### Searching films that contain indium for a given density of states near the Fermi level

Which of 10 films that contain indium has a density of states near the Fermi level of 1.40 states/eV per atom, within 0.02 states/eV per atom? We calculate the density of states near the Fermi level with PBE in Quantum ESPRESSO, one candidate at a time. For each candidate, the mean nearest-neighbour distance is already known from previous calculations. The table collects these values.

<table>
<tr><th>candidate</th><th>crystal structure</th><th>film</th><th>mean nearest-neighbour distance (Å)</th></tr>
<tr><td>La3In(111)</td><td>–</td><td>9 Å, In at the surface</td><td>3.443</td></tr>
<tr><td>In2Pt(111)</td><td>antifluorite</td><td>7.5 Å</td><td>2.793</td></tr>
<tr><td>Zr2AlInC2N2(110)</td><td>–</td><td>9 Å, Al at the surface</td><td>2.149</td></tr>
<tr><td>In2AgSn(110)</td><td>P4/mmm</td><td>9.4 Å</td><td>3.027</td></tr>
<tr><td>InSn(110)</td><td>P4/mmm</td><td>4.7 Å</td><td>3.295</td></tr>
<tr><td>In3NiAg(11-20)</td><td>P3m1</td><td>4.6 Å</td><td>2.714</td></tr>
<tr><td>In4NiAg(100)</td><td>I422</td><td>13.6 Å</td><td>2.734</td></tr>
<tr><td>Sc4In2AsN5(10-10)</td><td>–</td><td>11 Å, As at the surface</td><td>2.237</td></tr>
<tr><td>Al3In2(111)</td><td>–</td><td>12 Å, In at the surface</td><td>2.858</td></tr>
<tr><td>GaInP2(11-20)</td><td>R-3m</td><td>3.8 Å</td><td>2.393</td></tr>
</table>

Earlier calculations on films that contain indium reveal a trend: the crystals with a larger mean nearest-neighbour distance mostly show a higher density of states near the Fermi level as well. The search follows this trend.

1. We begin with Al3In2(111), which gives 0.47 states/eV per atom.
2. Too low a value calls for a larger mean nearest-neighbour distance. With 3.443 Å, La3In(111) fits, and its calculation yields 1.39 states/eV per atom.

The result meets the target of 1.40 states/eV per atom, so this crystal is the one sought.